## Finding the strain along [0001] under uniaxial stress that gives SiGe (P-3m1) the volume per atom we want

At what strain along [0001] under uniaxial stress does the volume per atom of SiGe (P-3m1) reach 22.274 Å³, to within 0.030 Å³? In this example we answer that question with MACE-MPA-0 calculations in MACE. Each calculation has to use one of the settings listed here: 0, +1.2, +2.4 and +3.6 %.

Starting at 0 %, we obtain 21.896 Å³.

With the value currently too low, we can use the fact that stretching a crystal usually gives it more volume. This points us to +2.4 %, which gives 22.257 Å³.

That is close enough to the target of 22.274 Å³, and we can stop.